## Selection by net spin moment per atom among crystals of three elements

The search concerns which of 14 crystals of three elements has a net spin moment per atom of 0.29 μB to within 0.06 μB. Candidates are evaluated one by one using vdW-DF-cx in SIESTA 5.4.2. The geometries used here were obtained from an earlier relaxation with PBEsol. For each candidate, the density of states near the Fermi level obtained in earlier calculations is summarised in the table below.

| candidate | DOS within 0.2 eV of the Fermi level (states/eV per atom) |
|---|---|
| MnPtTe2 (Pmma) | 0.681 |
| MnCoIr (Imma) | 1.268 |
| Co2MoGe (Heusler) | 1.772 |
| Co2NiRh (P3m1) | 1.176 |
| Fe2NiPt2 (I4mm) | 0.922 |
| Co2RhRu (P3m1) | 1.072 |
| Fe2Co3Ni3 (P4mm) | 0.811 |
| Al2FeIr (Heusler) | 0.649 |
| NbVO4 (Cmmm) | 0.567 |
| Fe2NiRu (R-3m) | 1.196 |
| Sr2RhO4 (I4/mmm) | 0.604 |
| Co2CuAg (Cm) | 0.912 |
| FeNiB (Ima2) | 0.789 |
| ZnCo2Ge (Heusler) | 0.664 |

Among crystals of three elements, a larger net spin moment per atom has mostly been found together with a higher density of states near the Fermi level in earlier work. The selection is guided accordingly.

The first candidate, Co2MoGe, yields a net spin moment per atom of 0.46 μB. The result lies above the target, and the next candidate is therefore MnCoIr, whose density of states near the Fermi level is lower at 1.268 states/eV per atom. A value of 1.69 μB is obtained. Contrary to expectation, the result for MnCoIr departs further from the target. The density of states near the Fermi level thus provides only a partial guide, and the search goes on. As the result is too high, NbVO4 is calculated next, its density of states near the Fermi level of 0.567 states/eV per atom being lower. It yields 0.30 μB. With this value, the target of 0.29 μB is reached, and this crystal was taken as the answer after three runs.